Among 13 crystals of 5 elements, one was sought with an effective electron mass of 1.199 mₑ, within 0.100 mₑ. The PBEsol calculations, run in VASP, took one candidate at a time.

Below are the candidates together with their band gap, as found in earlier calculations.

```
candidate       structure  band gap (eV)
Na2Li2TaNb3O12         R3            3.1
Sr2Cu2SeOF2          P4mm            0.4
YTaNbAlO8              P2            3.4
BaZrHfSnO6           Fmm2            3.0
Sc2GaIn3Cu6O12      P-31m            0.7
KLaHfSnO6          P4/mmm            2.5
Cs2SnPbI5Br          Pmmm            0.6
AlGa4InAs3P3           P1            0.9
SrHfTaNbO8             Cm            3.1
ZrHfW2N4O4             P1            0.9
Mg2Cd2TeSeS2           Pm            0.8
CsRb2KZr2F12         P3m1            6.9
AlGa3In2As3P3          Cm            0.7
```

Among crystals of 5 elements, a larger band gap had mostly gone together with a larger effective electron mass in earlier results. The search made use of this.

The calculation for CsRb2KZr2F12, the first candidate, gave 3.314 mₑ.

Too high, and the search moved to a smaller band gap, choosing Na2Li2TaNb3O12 (3.1 eV), which gave 1.188 mₑ.

This crystal met the target, and the search ended there.